## Matching a target density within a set of crystals of two elements

The question here is which of 9 crystals of two elements has a density of 3.13 g/cm³ to within 0.20 g/cm³. We calculate the density candidate by candidate with LDA, using SIESTA 5.4.2. The mean atomic mass of each candidate is already available, as the following table shows.

| candidate | structure | mean atomic mass (u) |
|---|---|---|
| HfTe2 | P6_3/mmc | 144.6 |
| Al4Ni | R-3m | 33.3 |
| CaSi | Cmcm | 34.1 |
| NaPd | Fd-3m | 64.7 |
| BaSi2 | R-3m | 64.5 |
| PdSi | Pnma | 67.3 |
| Sb2S3 | R-3m | 67.9 |
| MgF2 | rutile | 20.8 |
| AlAg3 | Pmmn | 87.6 |

Among crystals of two elements, a higher mean atomic mass has mostly gone together with a higher density in earlier results. This trend guides which candidate we try next.

For Al4Ni, the first candidate, we obtain 3.91 g/cm³. To bring the result down, we pick a crystal with a lower mean atomic mass, namely MgF2 (20.8 u), and obtain 3.26 g/cm³. This meets the target of 3.13 g/cm³ within the tolerance, so the search ends with this crystal.